We looked for the thickness of a film with (11-20) faces that brings the electron affinity of ZnHgSeS (P3m1) to 4.06 eV, with a tolerance of 0.04 eV, using RPBE in SIESTA 5.4.2. The structures we used were relaxed beforehand with a different method, PBEsol. Only the settings 4, 6.1, 8.1 and 10.1 Å were possible for the runs.

At 4 Å, the result is 3.35 eV. The value from the first run, at the extreme setting, was too low. With only one direction left to go, we moved on to 8.1 Å. This run gave 4.04 eV. This meets the target of 4.06 eV within the tolerance, which ends the search.